The question here is at which share of Pt replaced by Au the lattice parameter b of PtMo (Pmma) comes within 0.0008 Å of 2.7343 Å. I answered it with PBEsol calculations in VASP. My runs can be set up at 0, 6.25, 12.5 and 25 % and nowhere else.

At 12.5 %, the first run gives 2.7283 Å. Too low, but from one run alone I could not tell which way to move. A second run at 25 % gives 2.7341 Å. This is within the tolerance, so I ended the search here.